Which of 14 crystals of two elements has a volume per atom of 21.0 Å³, within 0.8 Å³? We calculated the volume per atom one candidate at a time with PBE in VASP. Below, each candidate is shown with its known mean atomic mass.

\begin{tabular}{lr}
\hline
candidate & mean atomic mass (u) \\
\hline
HfMo (CsCl type) & 137 \\
TaBe (Fd-3m) & 95 \\
Al2Cl (P4/nmm) & 30 \\
PtTe2 (I4/mmm) & 150 \\
Tl2Ge (I4\_1/amd) & 160 \\
InTe (CsCl type) & 121 \\
Cd4Se (P-4m2) & 106 \\
GaS5 (P-62m) & 38 \\
As2Se (CdI2 type) & 76 \\
CaO (zinc blende) & 28 \\
RbAg3 (Cu3Au type) & 102 \\
LiSc3 (Cu3Au type) & 35 \\
SiP5 (R-3m) & 30 \\
Pr4Hg (R-3m) & 153 \\
\hline
\end{tabular}

Among crystals of two elements, a higher mean atomic mass has mostly gone with a larger volume per atom in earlier results, and this guides which candidate to try. The first candidate is SiP5, whose volume per atom comes out as 16.7 Å³. This is too low, so we turned to a crystal with a higher mean atomic mass: GaS5, whose mean atomic mass is 38 u, gives 17.6 Å³. The last two results, taken on a straight line, call for a mean atomic mass near 68 u, and the best match remaining, As2Se with 76 u, gives 21.3 Å³. This lies within the tolerance around the target of 21.0 Å³, so this crystal is the one sought, found after three runs.